Problem: at which biaxial strain in the (0001) plane does the density of Ta2Mo4CN5 (P3m1) reach 10.635 g/cm³, within 0.030 g/cm³? I answer this with PBE calculations in VASP. Only the following settings can be computed: -2, -1, 0, +1 and +2 %.

My first calculation is at 0 %, and the result is 10.952 g/cm³. With the value too high, I use the fact that stretching a crystal usually lowers its density and pick +2 % next. This gives 10.631 g/cm³. The result lies within the tolerance, and I end the search.